For Cd2SeS (P3m1), the biaxial strain in the (11-20) plane is varied until the mean nearest-neighbour distance comes to 2.571 Å within 0.001 Å, with each run calculated by PBEsol in GPAW. We can run the calculations at 0, +0.75, +1.5 and +2.25 %, and at no other settings.

The search begins at 0 %, which gives 2.552 Å. So far the result is too low. It is known that stretching a crystal usually moves its atoms apart. Following this, the search moves to +0.75 % and obtains 2.558 Å. Using a straight line through the two latest results gives about +2.38 %, and the run at +2.25 %, the nearest setting, gives 2.571 Å. Here the result falls within the tolerance around the target 2.571 Å, and the search ends.

Listed here, in the order they were made, are all the runs covered in this report.

| strain (%) | mean nearest-neighbour distance (Å) |
|---|---|
| 0 | 2.552 |
| 0.75 | 2.558 |
| 2.25 | 2.571 |